For SnC (P6_3mc), the pressure is varied until the volume per atom reaches 15.511 Å³ within 0.070 Å³, with each run calculated by PBEsol in the unnamed code. At settings other than 0, 4, 8, 12 and 16 GPa, no runs could be done.

The first run, at 0 GPa, gives 15.919 Å³.

Up to this point the value was too high. It is known that pressure lowers the volume per atom, so the search moved to 4 GPa and obtained 15.485 Å³.

The difference from the target is within the tolerance, and the search was complete after two runs.

Exactly 15.511 Å³ would lie at about 3.76 GPa, based on interpolation between the runs.